Determination of the biaxial strain in the (11-20) plane that gave AuSbTe2 (R3m) the wanted mean nearest-neighbour distance

For AuSbTe2 (R3m), the biaxial strain in the (11-20) plane was sought at which the mean nearest-neighbour distance equalled 2.77 Å to within 0.01 Å. All runs used PET-OMAD-S in UPET. No runs could be made outside the settings -4.5, -3, -1.5 and 0 %.

The search started at 0 %, which gave 2.87 Å. Because stretching a crystal usually moves its atoms apart, and because the value so far was too high, the search continued with -1.5 %. This run gave 2.84 Å. A linear estimate from the last two results put the target at about -5.0 %. The run was made at -4.5 %, the closest setting, and gave 2.78 Å. This was within the tolerance, and the search ended after three runs.